# The change in volume per atom of HfTaC2 (P4/mmm) as a function of the pressure

The task is to find the pressure that brings the change in volume per atom of HfTaC2 (P4/mmm) to -3.41 %, within 0.20 %. Each run is a calculation with PET-OMAD-S in UPET. Only the settings 5, 10, 15 and 20 GPa can be computed. Values between them are not available.

The first run, at 5 GPa, gives -1.80 %. The value from the first run is too high. That run used the outermost setting, so nothing lies further in that direction. We therefore turn to 15 GPa, and obtain -4.85 %. On a linear estimate, the target lies at about 10.3 GPa. The nearest setting we can use is 10 GPa. There the value is -3.40 %. This is within the tolerance. No further run is needed.